This memo sets out a search for the pressure giving W2MoO9 (P4/mmm) a volume per atom of 13.73 Å³ within 0.03 Å³, using PBE calculations in VASP. For this study, calculations are possible at 0, 2.5, 5, 7.5 and 10 GPa and at no other setting.

The first run, at 0 GPa, gives 14.04 Å³. With the current result too high, the search moves to 2.5 GPa, because pressure lowers the volume per atom. The new value is 13.89 Å³. Drawing a straight line through the two most recent results puts the target near 5.2 GPa. At 5 GPa, the closest available setting, the result is 13.75 Å³. That is close enough to the target, and the search stops at this point.